### Finding the pressure that gives Ga2O3 (C2/m) a prescribed minimum direct gap

At what pressure does the minimum direct gap of Ga2O3 (C2/m) come to 3.08 eV? A result within 0.02 eV is accepted, and each run is made with r2SCAN in the unnamed code. Calculations can be carried out at the following settings only: -2, -1, 0, 0.9, 2.1, 4.5, 9, 15, 22.5 and 30 GPa.

First, the calculation is carried out at 15 GPa. The result is 3.67 eV. A value above the target is obtained, and a second point is needed to see the trend. At 22.5 GPa, the result is 3.93 eV. The linear estimate from the last two runs is about -2.02 GPa. Since -2 GPa is the nearest available setting, it is chosen, and it gives 2.97 eV.

A straight-line estimate from the last two runs gives approximately 0.81 GPa. The nearest possible setting, 0.9 GPa, is taken, and a value of 3.11 eV results. If the last two points are joined by a straight line, the target is met at roughly 0.28 GPa. At 0 GPa, the nearest setting that can be used, the result is 3.07 eV. The required value, 3.08 eV, is reproduced within the tolerance, and the search is concluded.

A summary of all runs is given in the following table, arranged in the order in which they were made.

| pressure (GPa) | minimum direct gap (eV) |
|---|---|
| 15 | 3.67 |
| 22.5 | 3.93 |
| -2 | 2.97 |
| 0.9 | 3.11 |
| 0 | 3.07 |